At what pressure does the lattice parameter b of Ge2Sn2SeS3 (Pm) reach 3.9010 Å, within 0.0050 Å? We answer this with PBEsol calculations in VASP. Only a fixed set of settings can be run: 0, 2, 4 and 6 GPa.

Our first setting is 0 GPa. It gives 3.9369 Å. With the value too high, we look to what we know: pressure usually shortens the lattice parameters. This points to 2 GPa, which gives 3.9010 Å. That falls within the tolerance. We are done after two runs.